## A target density among crystals that contain mercury

To find a crystal with a density of 5.604 g/cm³, within 0.200 g/cm³, among 13 crystals that contain mercury, we calculate the density of the candidates one by one, with PET-OMat-S in UPET 0.3.1.

The table below lists the known mean atomic mass of each candidate.

| candidate | mean atomic mass (u) |
|---|---|
| MgZnHgTe3 (P3m1) | 112.2 |
| MgHg2S3 (P3m1) | 86.9 |
| MgCu3HgS5 (R3m) | 57.6 |
| NaSc3HgSb4 (P-43m) | 93.9 |
| Na4HgAs2 (R-3m) | 63.2 |
| CuHgTeS (R3m) | 105.9 |
| GaCuHg2Te4 (I-4) | 130.6 |
| NaGdInHg (P4/nmm) | 123.9 |
| HgPb3S4 (P3m1) | 118.8 |
| Cd2Hg2SeS3 (Amm2) | 100.1 |
| Hg2Pb3SeS4 (R3m) | 123.0 |
| Mg5HgTe5S (Cm) | 82.7 |
| Hg2TeS (R-3m) | 140.2 |

Earlier results for crystals that contain mercury show that those with a higher mean atomic mass mostly have a higher density, and this guides the choice.

The first candidate is GaCuHg2Te4, and its density comes out as 6.729 g/cm³.

We are above the target, so we move to a lower mean atomic mass and take MgZnHgTe3 (112.2 u). The result is 5.540 g/cm³.

This is the crystal we were looking for, and the search ends here.